The aim is to find, among 10 crystals that contain niobium, a crystal whose density is 7.6 g/cm³ to within 0.1 g/cm³. The density was computed with PBE in VASP, one candidate at a time. The following table gives the known mean atomic mass of each candidate.

| candidate | mean atomic mass (u) |
|---|---|
| ZrNb2B4 (Immm) | 45.75 |
| La2NbO5 (I4/m) | 56.34 |
| Nb2MoN3 (P-62m) | 53.96 |
| Nb2C3 (Pm-3m) | 44.37 |
| Nb2SiO3 (P4mm) | 43.65 |
| Nb2SnB2O (I4/mmm) | 57.02 |
| Nb5N (P-3m1) | 79.76 |
| Nb2As (antifluorite) | 86.91 |
| TaNbO (I-4m2) | 96.62 |
| NbCu2 (fluorite) | 73.33 |

In earlier results for crystals that contain niobium, the mean atomic mass and the density mostly rise together, so that a higher mean atomic mass goes with a higher density. We use this to pick candidates.

A first calculation for Nb2C3 gives 5.6 g/cm³.

This is too low, so the next candidate should have a higher mean atomic mass. We chose NbCu2, with a mean atomic mass of 73.33 u, which gives 7.0 g/cm³.

A straight line through the last two results puts the target at a mean atomic mass of about 85.74 u. Of the candidates left, Nb2As comes nearest (86.91 u), and it gives 7.6 g/cm³.

That matches the target of 7.6 g/cm³, so this is the crystal sought, found after three runs.